Which of 10 films that contain silicon has an electron affinity of 1.555 eV, to within 0.100 eV? The electron affinity is calculated with PBE in VASP, one candidate at a time. We begin with the band gap of each candidate, known from previous calculations and set out below.

| candidate | crystal structure | film | band gap (eV) |
|---|---|---|---|
| Si4GeSn(010) | Imm2 | 6.1 Å, H-capped | 1.09 |
| Si2GeC(010) | Cm | 6.9 Å | 0.33 |
| TiSiC2(11-20) | R3m | 6.4 Å | 0.74 |
| SiGeSn(010) | Cm | 4.2 Å, H-capped | 1.84 |
| SiSn(100) | Pmma | 10.5 Å, H-capped | 0.83 |
| Y2Si2O7(110) | C2/m | 10.8 Å | 4.22 |
| Si2Ge2SnC(010) | Cm | 7.4 Å | 0.27 |
| K2SiF6(110) | Fm-3m | 11.7 Å | 6.70 |
| Si2PbC3(100) | Imm2 | 9.8 Å | 0.19 |
| TiPdSi2(010) | Pmc2_1 | 4.8 Å | 0.23 |

Earlier results for films that contain silicon show that those with a larger band gap mostly have a smaller electron affinity. We use this to guide the choice.

The search opens with Si2PbC3(100), which gives 4.841 eV. Too high, so a larger band gap is wanted. We take Y2Si2O7(110) (4.22 eV), which yields 2.083 eV. That is too high, so we turn to a crystal with a larger band gap: K2SiF6(110), whose band gap is 6.70 eV. It gives 1.582 eV. K2SiF6(110) meets the target with 1.582 eV, after three runs.